Which of these 11 crystals that contain aluminium has a shear modulus of 26.4 GPa, within 3.0 GPa? I calculate the shear modulus one candidate at a time, with PET-OMat-S in UPET.

From previous calculations, the candidates have the following formation energies:

```
candidate     structure  formation energy (eV/atom)
Al6CoNiCu2         P3m1                     −0.4165
AlIn4Sb4As         Imm2                     −0.1311
AlCuAg2              Cm                     −0.0626
Al4Co2AgRu       I4/mmm                     −0.4648
AlGaAg             R-3m                      0.0117
Al5CoNiPt2Ru       Amm2                     −0.7875
Hf5Al2C3           R-3m                     −0.8007
AlMo4Se8          F-43m                     −0.6505
Al2Cu2Ag           R-3m                     −0.0378
Al6Co2NiRu3        Cmmm                     −0.6333
Hf8Al3Ge           P422                     −0.3745
```

Among crystals that contain aluminium, a higher formation energy has mostly gone with a lower shear modulus in earlier results. This guides my choice.

First candidate: AlIn4Sb4As. Result: 20.8 GPa. Too low a result was obtained, and the next candidate, Al6CoNiCu2, was picked for its lower formation energy of −0.4165 eV/atom. Its result is 77.0 GPa. That is above the target. Next is Hf8Al3Ge, with a higher formation energy of −0.3745 eV/atom. Result: 60.8 GPa. The search did not find the crystal. I expect its formation energy to be between −0.3745 eV/atom and −0.1311 eV/atom, given the results so far and the rule that guided the search. No untried candidate lies in that window. The nearest was AlIn4Sb4As, at 20.8 GPa.